### Matching a required formation energy within a set of crystals that contain aluminium

The question is which of 9 crystals that contain aluminium has a formation energy of 0.1001 eV/atom, within 0.0200 eV/atom. The formation energy is calculated for one candidate at a time with LDA in CP2K. Values of mean nearest-neighbour distance known from earlier calculations are listed below for each candidate:

```
candidate	mean nearest-neighbour distance (Å)
Al2GaAs2P (I-4m2)	2.399
Al6Sb3As2P (Pm)	2.467
AlIn2SbAs2 (P3m1)	2.594
Al2GaBSb4 (Pmm2)	2.518
ZrAlB4 (Pmmm)	1.963
Al2In4AsPN4 (Cm)	2.073
Al4Sb3As (Cmmm)	2.863
Sc2AlIn2N5 (Imm2)	2.167
Al2In2As3P (Amm2)	2.452
```

Among crystals that contain aluminium, mean nearest-neighbour distance and formation energy mostly rise together according to earlier results. This trend was used to pick the next candidate. A first calculation for Al6Sb3As2P yields -0.3362 eV/atom. As the result is below the target, Al4Sb3As was chosen next for its larger mean nearest-neighbour distance (2.863 Å). This gives 0.1628 eV/atom. Too high a value is obtained, so the search moves to a smaller mean nearest-neighbour distance. AlIn2SbAs2, at 2.594 Å, gives -0.1883 eV/atom. The search is concluded without a match. Based on the results so far and the selection rule used, the sought crystal should have a mean nearest-neighbour distance between 2.594 Å and 2.863 Å, but none of the untried candidates falls in that range. The closest result, 0.1628 eV/atom, was obtained for Al4Sb3As.